Using GPAW 26.7.0 with LDA, we vary the strain along [001] under uniaxial stress for P3N5 (Imm2) until its band gap comes to 2.63 eV, within 0.01 eV. Structures used here come from earlier relaxations with PBEsol. The setting can take the values -3.6, -2.4, -1.2 and 0 %, and runs at intermediate settings are not possible.

Starting from −3.6 %, the calculation returns 2.66 eV. Run one was made at the edge of the available settings. Its value was too high, which leaves settings on one side only. Setting −1.2 % comes next and gives 2.58 eV. A straight line through the last two runs reaches the target at about −2.7 %. The nearest available setting is −2.4 %, which gives 2.63 eV. With this, the target is met and the search is complete.